## Finding a crystal with a chosen mean nearest-neighbour distance among crystals with the cubic perovskite structure that contain oxygen

I look for a mean nearest-neighbour distance of 2.28 Å, within 0.01 Å, among 10 crystals with the cubic perovskite structure that contain oxygen. Each candidate is calculated separately with BLYP in SIESTA 5.4.2. The mean atomic mass of each candidate is already known:

```
candidate  mean atomic mass (u)
CaHfO3                       53
SrHfO3                       63
SrTiO3                       37
CaTiO3                       27
AgNbO3                       50
KNbO3                        36
LiNbO3                       30
BaTiO3                       47
HfPbO3                       87
TaAgO3                       67
```

Earlier results for crystals with the cubic perovskite structure that contain oxygen show that those with a higher mean atomic mass mostly have a larger mean nearest-neighbour distance. I use this to choose candidates.

First candidate: AgNbO3. Result: 2.18 Å.

Too low a result was obtained, and the next candidate, HfPbO3, was picked for its higher mean atomic mass of 87 u. Its result is 2.28 Å.

This is the crystal I was looking for.